# Tuning of the density of Ti4CN3 (Cmmm) by strain along [010] under uniaxial stress

For Ti4CN3 (Cmmm), the strain along [010] under uniaxial stress giving a density of 5.32 g/cm³ within 0.01 g/cm³ is located with r2SCAN calculations in VASP. The settings available for runs are limited to -1.6, -0.8, 0, +0.8 and +1.6 %.

The calculation at 0 % yields 5.27 g/cm³.

It is known that stretching a crystal usually lowers its density. With the current value too low, -1.6 % was therefore chosen next, and 5.32 g/cm³ was obtained.

Since the target is reached within the tolerance, the search is complete.